### Selecting one of the films that contain germanium by its minimum direct gap

Among 12 films that contain germanium, we look for one with a minimum direct gap of 3.87 eV ± 0.10 eV. Candidates are calculated one by one with r2SCAN in the unnamed code.

Known mean nearest-neighbour distances from earlier calculations, one per candidate:

<table>
<tr><th>candidate</th><th>crystal structure</th><th>film</th><th>mean nearest-neighbour distance (Å)</th></tr>
<tr><td>Sc2Ge2Te4Se(010)</td><td>Cm</td><td>5.8 Å</td><td>2.695</td></tr>
<tr><td>Zn2GeSnAs4(100)</td><td>I-4</td><td>11.5 Å</td><td>2.447</td></tr>
<tr><td>ZnGeO3(001)</td><td>Pnma</td><td>10.0 Å</td><td>1.898</td></tr>
<tr><td>Ca2Ge3O8(110)</td><td>C2/m</td><td>15.4 Å</td><td>1.892</td></tr>
<tr><td>Cu2GeSe2S(100)</td><td>Cmc2_1</td><td>5.8 Å</td><td>2.281</td></tr>
<tr><td>GeO2(101)</td><td>P4_12_12</td><td>12.3 Å</td><td>1.759</td></tr>
<tr><td>BaLi2GeS4(100)</td><td>I-42m</td><td>10.0 Å</td><td>2.393</td></tr>
<tr><td>Ge3N4(0001)</td><td>P6_3/m</td><td>7.7 Å</td><td>1.791</td></tr>
<tr><td>GeSn3C2(11-20)</td><td>P3m1</td><td>3.8 Å</td><td>2.164</td></tr>
<tr><td>Ge2SnO6(001)</td><td>C2/c</td><td>10.6 Å</td><td>1.791</td></tr>
<tr><td>LiGeBO4(100)</td><td>I-4</td><td>9.0 Å</td><td>1.564</td></tr>
<tr><td>SnGeSiC(11-20)</td><td>R3m</td><td>3.8 Å</td><td>1.997</td></tr>
</table>

The choice follows a trend from earlier results for films that contain germanium: where the mean nearest-neighbour distance is larger, the minimum direct gap is mostly smaller.

For Ge3N4(0001), the first candidate, the calculated minimum direct gap is 1.19 eV.

To raise the value, the next choice has a smaller mean nearest-neighbour distance: LiGeBO4(100), with 1.564 Å, giving 4.17 eV.

This is too high, so the next candidate has a larger mean nearest-neighbour distance: GeO2(101), at 1.759 Å. It gives 3.93 eV.

This is the crystal the search was looking for. It took three runs.